Finding the biaxial strain in the (110) plane that gives C (diamond) the wanted density

The density of C (diamond) should come to 3.41 g/cm³, within 0.01 g/cm³. I searched for the biaxial strain in the (110) plane that does this, using AIREBO in LAMMPS. The calculations can only be done at 0, +1, +2 and +3 %, so those are the values to pick from.

The starting point was 0 %, which gave 3.55 g/cm³. So far the value is too high. Since stretching a crystal usually lowers its density, the next setting should be +1 %. It gives 3.48 g/cm³.

A straight line through the last two runs reaches the target at about +2.0 %. The nearest available setting is +2 %. It gave 3.41 g/cm³. This lies within the tolerance of the target. The search took three runs.